# A target Debye temperature among crystals of space group P-4m2

Which of 15 crystals of space group P-4m2 has a Debye temperature of 260.6 K? A deviation of up to 10.0 K is accepted. The Debye temperature is computed with PBE in GPAW, for one crystal after another.

The search uses the known mean atomic mass of each candidate, given below.

```
candidate	mean atomic mass (u)
In2AsP	83.88
HgCdTe2	142.05
InAlSb2	96.33
HfSiC2	57.65
MgSnN2	42.76
In2SbAs	106.58
NaLi2AgS2	34.81
AlGaIn2Sb4	101.67
Ga2SbAs	84.03
Si7Sn	39.41
Zn2TeSe	84.33
Si3Sn	50.74
In2PN	68.66
Cd2SeS	83.96
MgMnSe2	59.30
```

For crystals of space group P-4m2, earlier results show a trend. Where the mean atomic mass is higher, the Debye temperature is mostly lower. The choice of candidates follows this trend.

The search starts with MgSnN2. The result is 481.7 K. This result is too high. The next candidate therefore has a higher mean atomic mass. It is In2SbAs, with a mean atomic mass of 106.58 u. Its result is 209.4 K. A linear estimate from the last two results points to a mean atomic mass of about 94.58 u. The closest remaining candidate is InAlSb2, with 96.33 u. Its result is 230.4 K. The last two results define a straight line in mean atomic mass. This line meets the target near 81.59 u. In2AsP is nearest to that, at 83.88 u, and gives 258.5 K. Its result matches the target of 260.6 K within the tolerance. This crystal is the one sought.